At which biaxial strain in the (001) plane does the volume per atom of Na2IBr (P4/mmm) reach 29.68 Å³, within 0.03 Å³? We answer this with r2SCAN calculations in VASP 6.6.1. The available settings are -1.5, -1, -0.5 and 0 %. No other settings can be run.

We start at 0 %. The result is 29.93 Å³. So far the result is too high. We know that stretching a crystal usually gives it more volume. This points to -1 %, which gives 29.50 Å³. A linear estimate from the last two runs points to about -0.58 %. We run the nearest setting, -0.5 %, and get 29.67 Å³. This is within the tolerance, so the search ends.